### Finding a suitable formation energy among crystals that contain silver

Here the question is which of 13 crystals that contain silver reaches a formation energy of -2.00 eV/atom, within 0.08 eV/atom. The candidates are calculated with PET-MAD-S 1.6 in UPET, one at a time. We start from the mean atomic mass, which is known for all candidates. It is listed here:

| candidate | structure | mean atomic mass (u) |
|---|---|---|
| CaAg2S2 | P-3m1 | 63.99 |
| KInAg2F6 | Fm-3m | 48.36 |
| KLiAgI3 | Pmm2 | 89.10 |
| LiAg5Ge2 | Pm | 86.44 |
| TiGaAgPd | F-43m | 82.97 |
| Ag4Br3Cl | P-43m | 88.33 |
| Cs2AgAsCl6 | P4/mmm | 66.13 |
| NaSc2AgSe4 | P4/mmm | 67.08 |
| Ag10P2S8I3Cl | Cm | 75.55 |
| AlCd2AgSe4 | I-42m | 84.44 |
| KAgBr2 | P-3m1 | 76.69 |
| InAg2Au | P-3m1 | 131.88 |
| AgBiF4 | Cmmm | 65.47 |

Among crystals that contain silver, earlier results show a general pattern: where the mean atomic mass is higher, the formation energy is mostly higher as well. This helps guide the search. Our first choice is Ag4Br3Cl, and its formation energy turns out to be -0.53 eV/atom. Too high. KInAg2F6, with a lower mean atomic mass of 48.36 u, comes next. It yields -2.01 eV/atom. This crystal therefore meets the target, and the search stops after two runs.